### The band gap across crystals that contain aluminium and the search for a target value

We ask which of 10 crystals that contain aluminium has a band gap of 0.7 eV, within 0.1 eV, and calculate the band gap one candidate at a time with r2SCAN+rVV10 in VASP. The crystal structures stem from an earlier PBEsol relaxation.

We start from the mean atomic mass, which the table gives for each candidate.

| candidate | structure | mean atomic mass (u) |
|---|---|---|
| ScAlGaN3 | P3m1 | 30.61 |
| AlInCu2O4 | P2/m | 41.61 |
| Al4FeHgSe8 | F-43m | 71.15 |
| AlBAs2 | R3m | 46.91 |
| Al5CuAg4 | P-6m2 | 62.99 |
| AlW6SiC4 | P-6m2 | 100.51 |
| Al2NiAg | R-3m | 55.13 |
| AlGa5P6 | P3m1 | 46.79 |
| AlGaIn2Se6 | P-6m2 | 80.02 |
| GaAlSb2 | P3m1 | 85.06 |

Among crystals that contain aluminium, a higher mean atomic mass mostly goes with a smaller band gap, according to earlier results. The search uses this to pick the next candidate. The search starts with ScAlGaN3 and yields 1.8 eV. The result exceeds the target. We therefore pick Al5CuAg4, whose mean atomic mass is higher at 62.99 u, and obtain 0.0 eV. From a linear estimate, the target lies at a mean atomic mass of about 50.40 u. Among the candidates left, AlBAs2 is closest with 46.91 u, giving 0.7 eV. The search therefore ends with this crystal after three runs.